# Which of the films that contain silicon has the required ionisation energy?

The task is to find, among 10 films that contain silicon, a crystal whose ionisation energy is 10.03 eV within 0.10 eV. Each candidate is calculated in turn with PBE0@PBE, using GPAW 26.7.0. All geometries were taken from earlier relaxations with PBE. For each candidate the band gap has been calculated before, and the values are listed in the table.

| candidate | crystal structure | film | band gap (eV) |
|---|---|---|---|
| MgSiO3(0001) | R-3 | 9.2 Å | 6.23 |
| ZnSiN2(11-20) | P3m1 | 7.7 Å | 3.19 |
| SnSiO4(010) | Cmmm | 6.5 Å | 3.91 |
| SiC(10-10) | P6_3mc | 10.7 Å, H-capped | 4.22 |
| Y2Si2O7(110) | C2/m | 5.4 Å | 6.13 |
| HfSiO4(110) | I4_1/amd | 4.7 Å | 6.45 |
| Si2N2O(010) | Cmc2_1 | 8.3 Å | 5.15 |
| Si5Ge(11-20) | P3m1 | 7.8 Å, H-capped | 2.51 |
| LiSi2N3(110) | – | 9 Å, Li at the surface | 5.67 |
| SiGeO4(110) | C222_1 | 15.2 Å | 6.59 |

We are guided by earlier results for films that contain silicon: within this group, a larger band gap mostly goes with a higher ionisation energy.

Take HfSiO4(110) first. Its calculated ionisation energy is 9.50 eV. To bring the value up, we move to SiGeO4(110), whose band gap of 6.59 eV is larger. Its result is 10.04 eV. This is the crystal that meets the target of 10.03 eV, and we stop after two runs.